## Finding the pressure that sets the volume per atom of MgAg (CsCl type)

The task is to find the pressure at which MgAg (CsCl type) has a volume per atom of 17.385 Å³, within 0.100 Å³. Each trial is a PET-OMAD-S calculation in UPET. Runs are available at 0, 2, 4, 6 and 8 GPa only, so the answer must be sought among these settings.

A first calculation at 0 GPa yields 17.650 Å³. As the current value is too high and pressure lowers the volume per atom, the search moves to 2 GPa. This gives 17.163 Å³. The target of 17.385 Å³ lies between the results for 0 GPa and 2 GPa, which are neighbouring settings, but neither result is within the tolerance. The closer of the two is 2 GPa, with 17.163 Å³. A straight line between the two results reaches the target at about 1.1 GPa.